# Screening crystals of two elements for density

Calculations with PBE in the unnamed plane-wave code determine the density of 11 crystals of two elements, one at a time, until one comes to 2.497 g/cm³, within 0.400 g/cm³.

Below, each candidate is listed with its known mean atomic mass.

```
candidate    structure  mean atomic mass (u)
Si2C            P3_112                  22.7
Al7Co8            Immm                  44.0
Tl2Re           P4/mmm                 198.3
LiBe       zinc blende                   8.0
Ga3As           P6/mmm                  71.0
BiTe                Pm                 168.3
Ir8O15            Pmm2                  77.3
ZrB             P6/mmm                  51.0
CsB3          P6_3/mmc                  41.3
Ru2Mo      cubic Laves                  99.4
Si2B3           P4/mbm                  17.7
```

The choice among crystals of two elements is guided by earlier results. Within crystals of two elements, a higher mean atomic mass mostly comes with a higher density.

LiBe comes first and gives a density of 0.627 g/cm³.

The target lies above this value, so CsB3, at a higher mean atomic mass of 41.3 u, is calculated next: 3.963 g/cm³.

A linear estimate from the last two results gives a mean atomic mass of about 26.7 u. Of the remaining candidates, Si2C (22.7 u) is closest. It yields 2.641 g/cm³.

This crystal meets the target of 2.497 g/cm³, so the search stops here.